For HfTa3Si4 (Pmmm), we search for the pressure that brings the mean nearest-neighbour distance to 2.586 Å. A result within 0.003 Å counts as a match. The method is PBEsol, and the program is the unnamed code. The runs are limited to 0, 5, 10 and 20 GPa.

We start at 5 GPa. The result is 2.579 Å.

The result was too low, so the setting had to change. From physics, pressure usually brings the atoms closer together. This points to 0 GPa, which gave 2.596 Å. 0 GPa and 5 GPa are neighbouring settings. Their results enclose the target of 2.586 Å. Still, both miss the tolerance. The nearer result is for 5 GPa, at 2.579 Å. A straight line between them meets the target at about 2.9 GPa.